**Finding the biaxial strain in the (0001) plane that gives SiGe4SnN8 (R3m) a wanted in-plane stress**

For SiGe4SnN8 (R3m) I look for the biaxial strain in the (0001) plane that brings the in-plane stress to -2.662 GPa within 0.600 GPa. The runs are PBEsol calculations done in VASP 6.6.1. The available settings are limited to -1, -0.5, +0.5 and +1 %. No other settings can be run.

Beginning with -1 %, I get -5.923 GPa.

With the value too low at this point, I use the fact that more stretching needs more tensile stress. Accordingly I run +0.5 % next, which gives 2.778 GPa.

From the last two runs, a straight line points to about -0.44 %. At -0.5 %, the nearest available setting, the result is -2.899 GPa.

So -0.5 % is the answer, with -2.899 GPa, reached in three runs.